Finding the share of Si replaced by Hf at which SiO2 (rutile) reaches a target density

We sought the share of Si replaced by Hf at which the density of SiO2 (rutile) reaches 8.290 g/cm³, within 0.300 g/cm³, using MACE-MPA-0 calculations in MACE. Within this study, runs can be made at 0, 25, 50, 75 and 100 % and at no other setting.

A first calculation at 50 % results in 7.271 g/cm³. The value falls short of the target, and with a single run the direction is unknown. At 0 %, a second calculation gives 4.095 g/cm³. The linear estimate from the last two runs is about 66 %. Choosing the nearest setting, 75 %, gives 8.347 g/cm³. This lies within the tolerance, and the search for 8.290 g/cm³ ended after three runs.